At which biaxial strain in the (001) plane does the density of ZnO2 (Pa-3) reach 5.762 g/cm³, within 0.010 g/cm³? Calculations with AM05 in SIESTA 5.4.2 answer this. Only the values -4.5, -3, -1.5 and 0 % can be sampled in the calculations.

A first run at 0 % yields 5.570 g/cm³. The last value was too low. It is known that stretching a crystal usually lowers its density. This points to −3 % as the next setting. The run gave 5.758 g/cm³. This value is close enough to the target. The search is complete after two runs.